**Determination of the strain along [11-20] under uniaxial stress that gave Si3Ge5 (P3m1) the wanted transverse strain**

The objective was a transverse strain of 0.144 % (tolerance 0.020 %) for Si3Ge5 (P3m1), adjusted through the strain along [11-20] under uniaxial stress. Runs were done in VASP with PW91. No runs could be made outside the settings -1, -0.5, +0.5 and +1 %.

The first run, at +0.5 %, gave −0.090 %. Because a crystal that is stretched in one direction usually shrinks across it, and because the value so far was too low, the search continued with −0.5 %. This run gave 0.090 %. A straight-line estimate through the last two results gave roughly −0.80 %. Rounded to the nearest available setting, −1 %, this yielded 0.181 %. Between the neighbouring settings −1 % and −0.5 % the result crossed 0.144 %, but no available setting came within the tolerance. The best result was 0.181 %, from −1 %. A linear estimate placed the crossing near −0.80 %.

The runs described above are listed below in the order in which they were carried out.

```
strain (%)  transverse strain (%)
0.5                        −0.090
−0.5                        0.090
−1                          0.181
```